The question here is which of 9 crystals that contain manganese has a formation energy of -0.53 eV/atom to within 0.08 eV/atom. We calculate the formation energy candidate by candidate with PBEsol, using the unnamed plane-wave code. For reference, the table below lists the mean nearest-neighbour distance of each candidate, taken from earlier calculations.

| candidate | structure | mean nearest-neighbour distance (Å) |
|---|---|---|
| KMnAgCl6 | P312 | 2.4053 |
| MnAl2Ir | P4/mmm | 2.5570 |
| Mg2MnZnO4 | P4mm | 2.1141 |
| MnPd2As | Heusler | 2.6776 |
| Sr2MnGeO6 | P-3m1 | 2.0620 |
| KLiMnCl6 | P312 | 2.3803 |
| Mn3CuO4 | Fmmm | 1.9215 |
| Sr2MnGaO5F | Pmmm | 2.0457 |
| MgMnGe | P4/nmm | 2.5560 |

We are guided by earlier results for crystals that contain manganese, in which a larger mean nearest-neighbour distance mostly came with a higher formation energy.

Calculating KLiMnCl6 first, we find a formation energy of -1.39 eV/atom.

To bring the result up, we pick a crystal with a larger mean nearest-neighbour distance, namely MnPd2As (2.6776 Å), and obtain -0.20 eV/atom.

A straight line through the last two results puts the target at a mean nearest-neighbour distance of about 2.5952 Å. Of the candidates left, MnAl2Ir comes nearest, with 2.5570 Å, and it gives -0.57 eV/atom.

That result lies within the tolerance, which makes this crystal the one sought. The search took three runs in total.